I ask which of 9 crystals that contain strontium has a band gap of 1.19 eV, within 0.09 eV, and calculate the band gap for one candidate at a time with r2SCAN+rVV10 in VASP. Before these calculations I relaxed the crystal structures with a different method, HSE06. I list the candidates with their mean atomic mass, which is known in advance.

```
candidate,structure,mean atomic mass (u)
SrPbO2,P-3m1,81.70
BaSrO2,P-3m1,64.24
BaSr3O4,Pm-3m,58.02
Sr3NiO4,Pm-3m,48.19
Sr2MgSb2,Cmc2_1,88.61
Sr3CaO4,Pm-3m,45.87
Sr3PbO4,Pm-3m,66.76
SrCaO2,P-3m1,39.92
SrTiO3,I4/mcm,36.70
```

In earlier results for crystals that contain strontium, crystals with a higher mean atomic mass mostly had a smaller band gap. I rely on this when picking the next candidate.

A first calculation, for SrTiO3, gives a band gap of 2.27 eV. Too high. I therefore pick BaSr3O4, whose mean atomic mass is higher at 58.02 u, and obtain 2.84 eV. This goes against the rule: BaSr3O4 lies further from the target than before. So mean atomic mass alone does not settle the matter, and I continue. Since the result lies above the target, I choose a candidate with a higher mean atomic mass. It is SrPbO2 (81.70 u), and the result is 1.18 eV. So this is the crystal the search was meant to find.